Calculations with PBE in the unnamed plane-wave code determine at which strain along [001] under uniaxial stress the transverse strain of Fe7Co4Ni3 (P4/mmm) reaches -1.0 %, to within 0.1 %. No setting other than -2, -1, +1 and +2 % can be run.

Starting at +1 %, the value is -0.5 %.
So far the result is too high. Because a crystal that is stretched in one direction usually shrinks across it, the search moves to +2 %. The result there is -1.0 %.
The value falls within the tolerance, and no further runs are needed.